### Finding the biaxial strain in the (0001) plane that gives SnGeSiC (R3m) a chosen volume per atom

I tried to determine the biaxial strain in the (0001) plane at which SnGeSiC (R3m) reaches a volume per atom of 18.125 Å³, allowing a deviation of 0.050 Å³. All runs were done with PBE in GPAW. I could only run the calculations at -3, -2, -1 and 0 %.

The first calculation was at 0 %, and the result was 19.058 Å³.

The value so far was too high. Since stretching a crystal usually gives it more volume, I moved to -2 %, which gave 18.429 Å³.

Using the last two runs for a linear estimate, I expected the target at roughly -3.0 %. At -3 %, the closest setting I had, the result was 18.129 Å³.

Since this lies within the tolerance, I took it as the final result and stopped.

The table below lists all of my runs in the order I made them.

```
strain (%)  volume per atom (Å³)
0                         19.058
-2                        18.429
-3                        18.129
```